Here we search 12 films that contain gallium for a minimum direct gap of 1.846 eV. The tolerance is 0.050 eV. We calculate one candidate after the other with PBEsol in the unnamed code. We already know the mean nearest-neighbour distance of each candidate from earlier calculations:

```
candidate,crystal structure,film,mean nearest-neighbour distance (Å)
GaP(110),–,"10 Å, P at the surface",2.34
Al3GaP2N2(11-20),P3m1,7.0 Å,2.02
Ga2In3As2P3(11-20),R3m,6.1 Å,2.47
GaInO3(100),C2/m,12.7 Å,1.91
Sc3GaIn2N6(010),C2/m,9.6 Å,2.11
GaInAg2Se4(100),I-4,12.0 Å,2.45
GaIn3N4(11-20),R3m,3.4 Å,1.97
ScZnGaO4(11-20),R3m,4.9 Å,1.91
Ga4CdBi4S(010),R3m,4.4 Å,2.59
Ga2SbAs(11-20),–,"8 Å, As at the surface",2.49
Ga5Sb3AsN(100),–,"8 Å, N at the surface",2.31
AlGa4InAs6(010),Cm,6.1 Å,2.46
```

Among films that contain gallium, a larger mean nearest-neighbour distance mostly goes with a smaller minimum direct gap, according to earlier results. That helps us pick the next candidate.

First candidate: Sc3GaIn2N6(010). Its minimum direct gap is 0.689 eV. The result is too low. We move to a smaller mean nearest-neighbour distance and take GaInO3(100) (1.91 Å). It gives 1.851 eV. That is close enough to 1.846 eV. This crystal is the one we wanted.